The question is at which biaxial strain in the (0001) plane the volume per atom of TaNbS4 (P-6m2) reaches 19.552 Å³, within 0.030 Å³. I answer it with rev-vdW-DF2 calculations in CP2K. The protocol allows runs at 0, +0.8, +1.6 and +2.4 % and at no other settings.

I begin with a run at 0 % and obtain 18.868 Å³. The result so far is too low. Since stretching a crystal usually gives it more volume, I move to +0.8 %, which gives 19.099 Å³. From a straight line through the last two results, I expect the target near +2.37 %. At +2.4 %, the nearest setting I can use, the result is 19.549 Å³. With this the target is met, and I close the search after three runs.